## Finding the pressure at which ScGaIn2N4 (P3m1) has the desired lattice parameter a

The aim is to find the pressure at which the lattice parameter a of ScGaIn2N4 (P3m1) comes to 3.356 Å, within 0.003 Å. Calculations with PET-OMAD-S+D3(BJ) in UPET are used for this. Calculations are possible at 0, 2.5, 5, 7.5 and 10 GPa and at no other settings.

The first run, at 0 GPa, gives 3.407 Å. As pressure usually shortens the lattice parameters, and the present result is too high, the setting 2.5 GPa lies on the appropriate side. Its run gives 3.389 Å.

Drawing a straight line through the last two results places the target at about 7.1 GPa. The run is made at 7.5 GPa, the nearest setting, and gives 3.356 Å. The result lies within the tolerance of the target value, so the search is complete after three runs.

The following table gives every run described so far, in order of execution.

```
pressure (GPa),a (Å)
0,3.407
2.5,3.389
7.5,3.356
```